# Picking one of the crystals that contain selenium by its density of states near the Fermi level

The question: which of 10 crystals that contain selenium has a density of states near the Fermi level of 0.561 states/eV per atom, within 0.030 states/eV per atom? The density of states near the Fermi level is calculated with PBEsol in Elk, one candidate at a time. We already know the mean atomic mass of every candidate. It is listed below:

| candidate | structure | mean atomic mass (u) |
|---|---|---|
| HgPbSeS | P4/mmm | 129.71 |
| Cu4TeSeS2 | P-6m2 | 65.61 |
| NiSe | rock salt | 68.83 |
| BeSnSe2 | R-3m | 71.42 |
| Mn4Te3Se | P-6m2 | 85.19 |
| TiSe | NiAs type | 63.42 |
| Fe4TeSeS2 | P-6m2 | 61.76 |
| WSe2 | P4_2/mnm | 113.93 |
| ZnSnSe2 | R-3m | 85.51 |
| CdPbSeS | P4/mmm | 107.66 |

Earlier results for crystals that contain selenium show a trend. Those with a higher mean atomic mass mostly have a lower density of states near the Fermi level. We use this to guide the choice.

First candidate: CdPbSeS, with a density of states near the Fermi level of 0.152 states/eV per atom. The result is too low. BeSnSe2 has a lower mean atomic mass, namely 71.42 u. It comes out at 0.187 states/eV per atom. We are below the target. We pick a crystal with a lower mean atomic mass. That is TiSe, with 63.42 u, and it gives 0.557 states/eV per atom. This is the crystal we wanted. No further candidates are needed.